To find which of 8 crystals of space group P4_32_12 reaches a band gap of 5.3 eV within 0.2 eV, candidates are calculated in turn with r2SCAN in VASP 6.6.1. For each candidate, the volume per atom has been computed before. The following table lists these values.

```json
[
  {"candidate": "Si", "volume per atom (Å³)": 18.32},
  {"candidate": "C", "volume per atom (Å³)": 5.62},
  {"candidate": "Cu2S", "volume per atom (Å³)": 14.56},
  {"candidate": "SiO2", "volume per atom (Å³)": 14.34},
  {"candidate": "GeO2", "volume per atom (Å³)": 14.72},
  {"candidate": "CdP2", "volume per atom (Å³)": 23.34},
  {"candidate": "Na2Zn2O3", "volume per atom (Å³)": 12.69},
  {"candidate": "CO2", "volume per atom (Å³)": 7.53}
]
```

Among crystals of space group P4_32_12, a larger volume per atom has mostly gone together with a smaller band gap in earlier results, and the search uses this as a guide.

Starting with Na2Zn2O3, we obtain 1.8 eV. The value is below the target. The next candidate therefore has a smaller volume per atom: C, at 5.62 Å³, gives 5.3 eV. Its result matches the target of 5.3 eV within the tolerance, so the search stops after two runs with this crystal.